In this exercise, the pressure is varied until the volume per atom of SbI3 (R-3) lies within 0.5 Å³ of 36.3 Å³. The volume per atom is calculated with PET-MAD-S 1.6+D3(BJ) in UPET 0.3.1. You may choose from 0, 2, 4 and 8 GPa, and no other settings are possible.

Starting at 0 GPa, the result is 40.8 Å³.

So far the result is too high, and it is known that pressure lowers the volume per atom. The search therefore continues with 2 GPa and obtains 36.5 Å³.

Since this is within the tolerance, no further runs are needed. In total the search took two runs.